### Tuning the volume per atom of Cs3LuBr6 (Fm-3m) by pressure

Which pressure gives Cs3LuBr6 (Fm-3m) a volume per atom of 42.46 Å³ within 0.20 Å³? Calculations with PBEsol in VASP answer this. Only 0, 0.5, 1 and 1.5 GPa can be used as settings for the runs.

Starting from 0 GPa gives 43.99 Å³. The search moves to 0.5 GPa, because the value is too high and pressure lowers the volume per atom. The result there is 42.57 Å³. The search ends at 0.5 GPa, which gives 42.57 Å³ and so meets the target.